## Finding the thickness of a film with (0001) faces that gives MgSnO3 (R-3) a chosen ionisation energy

Calculations with BLYP+D3(BJ) in SIESTA 5.4.2 are used to find the thickness of a film with (0001) faces at which MgSnO3 (R-3) has an ionisation energy of 5.770 eV. A deviation of up to 0.003 eV is accepted. The structures were relaxed with a different method, PBE, before these calculations. A run can be set up at 4.8, 9.5, 14.3 and 19 Å, but not at any other setting.

The first setting is 9.5 Å, and it gives 5.765 eV. The value lies below the target. Since the direction is not yet known, a second run follows at 19 Å. It gives 5.788 eV.

Since the target falls between the values at 9.5 Å and 19 Å, the next setting is 14.3 Å. It gives 5.772 eV. This is within the tolerance. The search is complete.

All runs are collected here in the order they were carried out.

| thickness (Å) | ionisation energy (eV) |
|---|---|
| 9.5 | 5.765 |
| 19 | 5.788 |
| 14.3 | 5.772 |